One candidate at a time, r2SCAN calculations in GPAW 26.7.0 give the surface energy of 10 films with (110) faces until one reaches 0.62 J/m², within 0.10 J/m².

For each candidate, earlier calculations have already given the mean nearest-neighbour distance:

```
candidate     crystal structure    film  mean nearest-neighbour distance (Å)
GaAs(110)           zinc blende  18.4 Å                               2.4475
YN(110)               rock salt   5.1 Å                               2.3657
MgSnAs2(110)              I-42d   4.3 Å                               2.5245
RbBr(110)             rock salt   9.9 Å                               3.3738
AlCuRu(110)        half-Heusler   7.9 Å                               2.4386
TaP(110)                 I4_1md   8.3 Å                               2.4729
NaI(110)              rock salt  11.3 Å                               3.1540
HfO2(110)              P4_2/mnm  13.8 Å                               2.0155
BN(110)             zinc blende   5.1 Å                               1.4800
NiRu(110)                P4/mmm   7.2 Å                               2.4836
```

Among films with (110) faces, those with a larger mean nearest-neighbour distance mostly have a lower surface energy, according to earlier results. The choice follows that.

To begin, TaP(110) was calculated. It gives 2.39 J/m². To bring the value down, the next candidate has a larger mean nearest-neighbour distance: RbBr(110) (3.3738 Å). It returns 0.23 J/m². Linear estimate from the last two results: a mean nearest-neighbour distance near 3.2111 Å. Of the remaining candidates, NaI(110), at 3.1540 Å, comes nearest. Result: 0.24 J/m². To bring the value up, the next candidate has a smaller mean nearest-neighbour distance: MgSnAs2(110) (2.5245 Å). It returns 0.57 J/m². This is the crystal that was looked for.